Protocol: setting the electron mean free path at 300 K of InTe (rock salt) through the pressure

For InTe (rock salt), the pressure is to be found at which the electron mean free path at 300 K comes to 9.3 nm ± 0.2 nm. Each setting is calculated with PBEsol in the unnamed plane-wave code. Within this protocol, a run can be made at each of 0, 2, 4, 6 and 8 GPa, and at no setting outside this list.

At 0 GPa, the starting point, the calculation gives 6.6 nm. At the outer end of the range, the first run fell short of the target. This leaves one direction open, and the protocol continues with 4 GPa. The value obtained there is 9.3 nm. With this the target of 9.3 nm is met within the tolerance, and the search is complete.